Minimum direct gap of GeSnN2 (Ima2) versus biaxial strain in the (010) plane: search for a target value

For GeSnN2 (Ima2), the biaxial strain in the (010) plane giving a minimum direct gap of 1.81 eV (within 0.02 eV) is determined by r2SCAN calculations in GPAW 26.7.0. All structures had been relaxed with PBE before these calculations. Runs can be made at -3, -1.5, 0, +1.5 and +3 % and at no other settings.

A first run at -3 % gives 1.53 eV. With the value of the first run too low at the extreme setting, the search can proceed in one direction only. It continues with 0 %, giving 1.77 eV. The last step went the right way but not far enough, so +1.5 % is next. It gives 1.87 eV. The target of 1.81 eV lies between the results for 0 % and +1.5 %, which are neighbouring settings, yet neither result is within tolerance. The search ends without a match. The nearest result, 1.77 eV, comes from 0 %. Linear interpolation places the target at about +0.6 %.